## CuBiSeO (P4/nmm): the biaxial strain in the (110) plane required for a specified mean nearest-neighbour distance

The question addressed here was at which biaxial strain in the (110) plane the mean nearest-neighbour distance of CuBiSeO (P4/nmm) would equal 2.3995 Å to within 0.0008 Å. It was answered with PBEsol calculations in VASP. The grid of settings comprised -3, -2, -1 and 0 % only.

The initial setting was -3 %, giving 2.3888 Å. The result was too low. It is known that stretching a crystal usually moves its atoms apart. The search therefore moved to -1 %, and this run gave 2.3990 Å. This agreed with the target of 2.3995 Å within the tolerance, and no more runs were needed after two runs.